**Searching among crystals of space group F-43m for a wanted mean nearest-neighbour distance**

There are 14 crystals of space group F-43m to choose from. The target is a mean nearest-neighbour distance of 2.9840 Å, with a tolerance of 0.0400 Å. The candidates are calculated one after another with PBEsol in VASP. The table below shows the known mean atomic mass of each candidate.

```
candidate	mean atomic mass (u)
LiMgRhSn	63
CsRbAgAuCl6	74
NaIn5S8	61
Mg2CuSn	58
ScAl6GaN8	24
CaZrTiPbO6	48
CsKB6H6	17
BaSrNiWO6	56
ZnCdRh4O8	51
BaSeO4	47
TaW2Mo	161
ErNi4Ag	85
MgSc4ZnO8	28
LaCdCuAu	128
```

The choice of candidate follows earlier results. For crystals of space group F-43m, the mean atomic mass and the mean nearest-neighbour distance mostly rise together.

The search begins with MgSc4ZnO8. Its mean nearest-neighbour distance is 2.0442 Å.

The value lies below the target. A crystal with a higher mean atomic mass is therefore next. This is LaCdCuAu, at 128 u. The result is 3.0107 Å.

The result lies within the tolerance. This crystal is the answer, found after two runs.